We search 15 crystals that contain nitrogen for a transverse speed of sound of 1.308 km/s, allowing a deviation of 0.200 km/s. The calculations, one candidate at a time, use PET-MAD-S 1.6 in UPET.

We can use the mean atomic mass, which is already known for all candidates, and which the table below lists.

```
candidate          mean atomic mass (u)
Hf5GeN8 (R-3m)                       77
HfWN2 (Ama2)                         98
NbMo3N4 (P-3m1)                      55
GaIn2Sb2N (P3m1)                     93
LuScInN3 (I4mm)                      63
Hf3Mo3CN5 (P2/m)                     75
Pb2NCl (R-3m)                       116
Sc2Al3InN6 (C2/m)                    31
MgReN2 (P6_3/mmc)                    60
ZrHf4CN4 (R3m)                       87
YSc4N5 (C2/m)                        34
Zn4Si3GeN8 (P1)                      33
YSc4InN6 (C2/m)                      39
GaInAsN (R3m)                        68
ZrWMo2N4 (P2/m)                      65
```

The choice of candidates is guided by earlier results for crystals that contain nitrogen, in which a higher mean atomic mass mostly comes with a lower transverse speed of sound.

We start with ZrHf4CN4, whose transverse speed of sound comes out as 3.418 km/s. Too high. A crystal with a higher mean atomic mass should bring us closer, so we try Pb2NCl with 116 u, which gives 1.329 km/s. The search among the crystals is complete, since this one meets the target of 1.308 km/s.